The strain along [100] under uniaxial stress needed for a target mean nearest-neighbour distance in TiNbAl6 (Cmmm)

The question for this entry: at which strain along [100] under uniaxial stress does the mean nearest-neighbour distance of TiNbAl6 (Cmmm) reach 2.6733 Å, within 0.0020 Å? We answer it with PBEsol calculations in VASP 6.6.1. Runs are possible only at -1.5, -1, -0.5 and 0 %.

The first run, at 0 %, gives 2.6939 Å. The value so far is too high. Since stretching a crystal usually moves its atoms apart, the next setting to try is -1 %, which gives 2.6728 Å. That is close enough to 2.6733 Å to count, so the search ends after two runs. For exactly 2.6733 Å, interpolation between the runs gives about -0.976 %.